**Searching crystals that contain carbon for a target density**

The aim is to find which of 13 crystals that contain carbon has a density of 6.7 g/cm³ to within 0.3 g/cm³. Candidates are taken one at a time and calculated with PBEsol in VASP.

For every candidate we already know the mean atomic mass, as listed below.

| candidate | structure | mean atomic mass (u) |
|---|---|---|
| Hf2InC | R-3m | 121.0 |
| Sn2C | Imma | 83.1 |
| ZnNi2C | Heusler | 48.7 |
| Zr2TaSiC2 | P3m1 | 69.3 |
| NbWCN | P4/mmm | 75.7 |
| KC | I4_1/acd | 25.6 |
| Zr4WC5 | R-3m | 60.9 |
| GaAg2BC2 | P-6m2 | 53.4 |
| Ta2Nb3C5 | P-6m2 | 70.1 |
| TiW2CN2 | Cm | 75.9 |
| NiGeC | half-Heusler | 47.8 |
| Hf5TiC2N4 | P-3m1 | 85.0 |
| SiSnC | Cm | 52.9 |

Earlier results suggest a useful rule for crystals that contain carbon: those with a higher mean atomic mass mostly have a higher density. The search followed this rule.

We start with TiW2CN2, which gives 12.7 g/cm³.

The result is above the target. We therefore pick KC, whose mean atomic mass is lower at 25.6 u, and obtain 1.7 g/cm³.

The next candidate is chosen with a straight line through the last two results, which meets the target at a mean atomic mass of about 48.5 u. This is closest to ZnNi2C (48.7 u), which gives 8.3 g/cm³.

A linear estimate from the last two results gives a mean atomic mass of about 43.1 u. The closest remaining candidate is NiGeC, at 47.8 u. It gives 6.9 g/cm³.

This is within the tolerance of the target value, so this crystal is the one we wanted and no further candidates need to be checked.